I have 12 crystals of space group Pmmm to choose from and want one with a formation energy of -2.8635 eV/atom, within 0.1000 eV/atom. The formation energy is calculated with r2SCAN in VASP 6.6.1, candidate by candidate. For each candidate, the mean nearest-neighbour distance is known from earlier calculations and is given here.

```
candidate,mean nearest-neighbour distance (Å)
V2SiGe,2.497
Cs2CdPbBr5Cl,3.001
YAl3N4,2.071
YSc5N6,2.260
ZrHfTi2O8,2.003
Ta3Nb4W,2.823
TaVO4,1.976
Ti2V2PdSi3,2.555
ZrHf3O8,2.181
Li2Al3Ag3,2.678
Hf3GeO8,2.007
Cd3SnTe2Se2,2.962
```

Among crystals of space group Pmmm, a larger mean nearest-neighbour distance mostly goes with a higher formation energy, as earlier results show. This tells me which candidate to try.

I begin the search with YSc5N6 and obtain a formation energy of -2.1459 eV/atom.

That is too high, so I turn to a crystal with a smaller mean nearest-neighbour distance: YAl3N4, whose mean nearest-neighbour distance is 2.071 Å. It gives -1.3293 eV/atom.

The rule of thumb fails for YAl3N4: its result lies further from the target. So the mean nearest-neighbour distance is only part of the picture, and I keep searching. To bring the value down, I go to a crystal with a smaller mean nearest-neighbour distance: TaVO4 (1.976 Å). It gives -2.8354 eV/atom.

This candidate is the one I wanted, found after three runs.